### Solution: a crystal among crystals of space group C2/m with a set density

Which of 11 crystals of space group C2/m has a density of 15.62 g/cm³, within 0.40 g/cm³? The density is calculated with PBEsol in Quantum ESPRESSO, one candidate at a time. The following table gives the known mean atomic mass for each candidate.

```json
[
  {"candidate": "HfTa2CrW2", "mean atomic mass (u)": 160.0},
  {"candidate": "TlCu2Se2O10", "mean atomic mass (u)": 43.3},
  {"candidate": "WMoSi2Ge2", "mean atomic mass (u)": 80.2},
  {"candidate": "Zr2Ti3N5", "mean atomic mass (u)": 39.6},
  {"candidate": "RbK5Cl6", "mean atomic mass (u)": 41.1},
  {"candidate": "HfSi3O8", "mean atomic mass (u)": 32.6},
  {"candidate": "Ge3Te2Se", "mean atomic mass (u)": 92.0},
  {"candidate": "W3Mo2", "mean atomic mass (u)": 148.7},
  {"candidate": "Mg2Ge3", "mean atomic mass (u)": 53.3},
  {"candidate": "In4Au", "mean atomic mass (u)": 131.2},
  {"candidate": "Hf2Ti6CN3", "mean atomic mass (u)": 58.2}
]
```

Earlier results for crystals of space group C2/m show that those with a higher mean atomic mass mostly have a higher density. This guides the choice.

1. The first candidate is WMoSi2Ge2, with a density of 9.45 g/cm³.
2. To bring the value up, we pick a crystal whose mean atomic mass is higher: W3Mo2, at 148.7 u. The result is 15.90 g/cm³.

Since this result lies within the tolerance, this crystal is the one sought.